The task is to identify which of 10 crystals of three elements has a band gap within 0.1 eV of 2.1 eV, calculating the band gap with HSE06 in VASP for one candidate at a time. The mean atomic mass of each candidate is already known and listed below.

```
candidate     structure  mean atomic mass (u)
Ba3PbO4            Amm2                    85
Ga4Te5Se             P1                   100
SrZnO2             Cmcm                    46
ZnSnO3              R3c                    46
Al2InAs3          I-4m2                    66
MgHgSe2           I-42d                    96
Si2Bi2O7          Fd-3m                    53
LiAsSe2             R3m                    60
GaAgO2         P6_3/mmc                    52
NbRuSb     half-Heusler                   105
```

Earlier results show a trend for crystals of three elements. Those whose mean atomic mass is higher mostly have a smaller band gap, and this guides the selection.

We start with ZnSnO3: 3.2 eV.

Since the value is above the target, the next candidate has a higher mean atomic mass: Al2InAs3 at 66 u, giving 1.9 eV.

A linear estimate from the last two results points to a mean atomic mass near 63 u. The closest remaining candidate is LiAsSe2, at 60 u, with 1.0 eV.

Contrary to the rule of thumb, LiAsSe2 lies further from the target than the previous candidate. The mean atomic mass evidently does not decide the outcome alone, and the search goes on. To bring the value up, GaAgO2 is chosen for its lower mean atomic mass of 52 u. It yields 2.1 eV.

GaAgO2 meets the target with 2.1 eV, after four runs.